Finding a crystal with a target elastic constant C11 among crystals with the half-Heusler structure

Here we search among 12 crystals with the half-Heusler structure for a crystal with an elastic constant C11 of 294 GPa, give or take 9 GPa. Each candidate is calculated separately with PBEsol in CP2K. The table below lists the volume per atom of all candidates, taken from calculations done earlier.

| candidate | volume per atom (Å³) |
|---|---|
| NbFeP | 14.0 |
| LiZnN | 9.6 |
| TiPdGe | 17.2 |
| TaCoSn | 17.4 |
| TaCoSi | 14.5 |
| VCoSi | 12.9 |
| VNiSb | 16.8 |
| LuPdSb | 22.6 |
| NbFeSb | 17.4 |
| ScNiSb | 18.6 |
| VFeSb | 16.0 |
| LiZnAs | 17.2 |

Earlier work on crystals with the half-Heusler structure shows a trend that helps here, since a larger volume per atom tends to come with a lower elastic constant C11. Following this trend, we can pick the next candidate more sensibly.

The first candidate is NbFeP, and the calculation gives an elastic constant C11 of 384 GPa.

To bring the value down toward the target, we pick a crystal with a larger volume per atom, namely TiPdGe with 17.2 Å³. It yields 193 GPa.

A linear estimate from the last two results gives a volume per atom of about 15.5 Å³. The closest remaining candidate is VFeSb, at 16.0 Å³. The result is 303 GPa.

Since this result falls within the tolerance, we have found the crystal that matches 294 GPa, after three runs.